Here we're looking for the biaxial strain in the (010) plane that gives CuSn4 (Ccce) an in-plane stress of 1.9 GPa, within 0.3 GPa. The calculations are done with PBE in SIESTA. We can only run it at -3, -1.5, +1.5 and +3 %, so those are the settings to pick from.

First try: +1.5 %, which gives 1.0 GPa.

So far the result is too low. The physics helps here: more stretching needs more tensile stress. Following that, we pick +3 %, which comes out at 1.8 GPa. This result meets the target within the tolerance, and with two runs made, we're finished.